We searched for the pressure at which the volume per atom of Pt3Sn (Cu3Au type) equals 16.65 Å³ to within 0.03 Å³. All runs used PBE as implemented in SIESTA. Only the settings 0, 2, 4 and 8 GPa can be computed.

We started at 2 GPa and obtained 16.74 Å³. So far the result is too high. It is known that pressure lowers the volume per atom. The search therefore moves to 4 GPa. There the value is 16.59 Å³. The search ends without a suitable setting. The neighbouring settings 2 GPa and 4 GPa bracket the target of 16.65 Å³. Both results lie outside the tolerance. The nearer result is 16.59 Å³, obtained at 4 GPa. Linear interpolation places the target at about 3.2 GPa.